Control of the strain along [111] under uniaxial stress to set the uniaxial stress of IrSb3 (Im-3)

We determine the strain along [111] under uniaxial stress at which the uniaxial stress of IrSb3 (Im-3) reaches -1.1 GPa within 0.2 GPa, using r2SCAN calculations in VASP. Calculations are available only at the following settings: -1.6, -0.8, +0.8 and +1.6 %.

At +0.8 %, the initial calculation yields 1.2 GPa.

The result so far is too high. Given that more stretching needs more tensile stress, -0.8 % is chosen next and yields -1.2 GPa.

This lies within the tolerance, and the search ends.

The interpolated setting for exactly -1.1 GPa is about -0.733 %.